Target: a minimum direct gap of 0.908 eV for Na3Sb (P6_3/mmc), within 0.004 eV. The strain along [1-100] under uniaxial stress is varied in r2SCAN runs with VASP. Runs are possible only at 0, +1, +2 and +3 %.

The search starts at 0 %, which gives 0.996 eV. Because the first run already sits at the end of the available range and its result is too high, the search continues on the one remaining side with +2 %, which yields 0.934 eV. From the last two runs, a straight line points to about +2.8 %. Running at the nearest setting, +3 %, gives 0.907 eV. With this result inside the tolerance, the search is complete.

For reference, here are all runs described above, in the order they were made:

```
strain (%)  minimum direct gap (eV)
0                             0.996
2                             0.934
3                             0.907
```